## Si4GeC5 (R3m): solving for the pressure at a given mean nearest-neighbour distance

Target: a mean nearest-neighbour distance of 1.809 Å for Si4GeC5 (R3m), give or take 0.001 Å. The setting to find is the pressure. Calculations are done with PBEsol in VASP 6.6.1. The available settings are 0, 2.5, 5 and 10 GPa. There are no runs at any other setting.

We start at 2.5 GPa. That gives 1.831 Å. We know that pressure usually brings the atoms closer together. With the current value too high, that points to 10 GPa, and the run there gives 1.809 Å. That meets the target of 1.809 Å within the tolerance, which ends the search.